At which strain along [010] under uniaxial stress does the uniaxial stress of HfTiO4 (C2/m) come to -5.83 GPa, within 0.60 GPa? We answered this with PBEsol calculations in Quantum ESPRESSO 7.5. Only -3, -1.5, +1.5 and +3 % are available as settings for the runs.

A first calculation at +3 % yields 7.12 GPa. The current result is too high. Because more stretching needs more tensile stress, the search moved to +1.5 %, which gave 3.59 GPa.

From a straight line through the last two results, the target lies at about -2.5 %. At -3 %, the closest setting, the value is -5.42 GPa. The search stops here, since the result matches -5.83 GPa within the tolerance.

The following table gives every run, in the order in which it was carried out.

```
strain (%)	uniaxial stress (GPa)
3	7.12
1.5	3.59
-3	-5.42
```